### Finding the isotropic strain that gives InP (zinc blende) the wanted pressure

At which isotropic strain does the pressure of InP (zinc blende) reach -5.0 GPa, within 0.3 GPa? We answer this with LDA calculations in the unnamed plane-wave code. We pick the answer from -3, -2.5, -1.5, -1, +0.5, +1, +1.5, +2, +2.5 and +3 %, because those are the only settings we can run.

Starting at +2 %, we obtain -3.7 GPa.

So far the result is too high. We know that compressing the lattice raises the pressure, so the next run uses +2.5 % and gives -4.4 GPa.

A straight line through the last two runs reaches the target at about +2.93 %. The nearest available setting is +3 %, which gives -5.1 GPa.

That is close enough to the target of -5.0 GPa, and the search ends.